Finding the pressure that gives TaSbO5 (I4mm) a target change in volume per atom

At which pressure does the change in volume per atom of TaSbO5 (I4mm) reach −5.96 %, within 0.30 %? We answer this with PBE calculations in Quantum ESPRESSO 7.5. The available settings are 2.5, 5, 7.5 and 10 GPa, and no others can be used for a run.

We begin with 10 GPa, which gives −7.93 %. With the first run at one end of the range giving too low a value, the search can only continue toward the other end. The next step is 5 GPa, which yields −4.09 %. The linear estimate from the two latest results is about 7.4 GPa. The closest setting to that is 7.5 GPa, which gives −6.02 %. This matches the target of −5.96 % within the tolerance, so the search stops after three runs.